Our question concerns Cd4Te2SeS (Pm): what pressure brings its lattice parameter a to 6.23 Å, give or take 0.01 Å? To find out, we run PBE calculations in ABINIT. Only 0, 0.5, 1, 1.5 and 2 GPa are available as settings for the runs, and any answer must be chosen from among them.

As a starting point we take 2 GPa, and the result is 6.21 Å. Our current result is too low, and we know that pressure usually shortens the lattice parameters. This tells us which side of the range to search, and the next run, with 1.5 GPa, gives 6.23 Å. This lies within the tolerance of the target, so the search ends here.